### Screening crystals of space group Pm that contain selenium by band gap

Among 11 crystals of space group Pm that contain selenium, one with a band gap of 1.81 eV is sought. The tolerance is 0.10 eV. Candidates are calculated one after the other with HSE06 in VASP. The crystal structures were relaxed beforehand with PBEsol.

Each candidate's mean atomic mass is given in the following table.

```
candidate     mean atomic mass (u)
Al2GaInSe5S                     67
Mg4TeSeS2                       46
ZnCd3Te2Se2                    102
Al2GaInSe2S4                    52
Cd4Hg4SeS7                      97
ZnCd3Te2SeS                     96
Ta2TeSe2                       129
ZnHgSeSO8                       42
Al2GaInSe6                      71
ZnSnTeSe                        98
Ga2Tl2Te2SeS                   114
```

Earlier results cover crystals of space group Pm that contain selenium. In them, a smaller band gap usually accompanies a higher mean atomic mass. That trend guides which candidate comes next.

The search starts with ZnHgSeSO8. The result is 3.60 eV. The result is too high. Next comes ZnCd3Te2SeS, with a higher mean atomic mass of 96 u. Its value is 1.39 eV. The result is too low. Next comes Al2GaInSe6, with a lower mean atomic mass of 71 u. Its value is 1.79 eV. It matches the target of 1.81 eV. The search stops after three runs.